**Thickness of a hydrogen-capped film with (001) faces required for a target band gap in Ge (P4_32_12)**

Target: a band gap of 1.41 eV for Ge (P4_32_12), within 0.05 eV. Parameter: thickness of a hydrogen-capped film with (001) faces. Method: PBEsol in VASP 6.6.1. The calculations were performed on structures previously relaxed with PBE. Only the settings 3.6, 5.4, 7.2 and 9 Å can be run.

Run 1 at 9 Å gives 1.28 eV. Because the first run was made at an end setting and gave a value below the target, the search can continue on one side only. The next run uses 7.2 Å and gives 1.40 eV. At 7.2 Å, the value of 1.40 eV meets the target. No further runs are needed.